Task: find the biaxial strain in the (11-20) plane at which LaFe2BiO6 (R3) has a maximum atomic spin moment of 3.641 μB ± 0.005 μB, using PBE in VASP 6.6.1. The available settings are -4.5, -3, -1.5 and 0 %, and no others.

The first run, at 0 %, gives 3.696 μB. The first run used an end setting of the range and its result was too high, so only settings on one side remain. The next is -1.5 %, which gives 3.674 μB. The change helped but was not enough. At -3 %, further along, the result is 3.643 μB. The result is close enough to 3.641 μB, and the search ends here.